The goal is a net spin moment per atom of 0.73 μB, within 0.03 μB, and the candidates are 9 crystals with the Heusler structure that contain ruthenium. Calculations with r2SCAN in VASP are done for one candidate at a time.

Earlier calculations give the density of states near the Fermi level of each candidate, as listed below.

| candidate | DOS within 0.2 eV of the Fermi level (states/eV per atom) |
|---|---|
| AlCo2Ru | 0.29 |
| MnAlRu2 | 0.39 |
| NiPt2Ru | 1.05 |
| MnRu2Sn | 0.79 |
| FeRu2Sn | 0.50 |
| CoRu2Sn | 0.77 |
| FeRu2Bi | 0.47 |
| CuRu2Sn | 0.97 |
| FeRu2Si | 0.45 |

Earlier results for crystals with the Heusler structure that contain ruthenium show that those with a higher density of states near the Fermi level mostly have a smaller net spin moment per atom. This guides the choice of candidates.

Starting with AlCo2Ru, the calculated net spin moment per atom is 1.19 μB. Since the value is too high, the next choice is CoRu2Sn, with a higher density of states near the Fermi level of 0.77 states/eV per atom. The result is 1.00 μB. That is too high. A candidate with a higher density of states near the Fermi level is needed, so NiPt2Ru (1.05 states/eV per atom) comes next and gives 0.71 μB. This crystal meets the requirement, and the search ends here.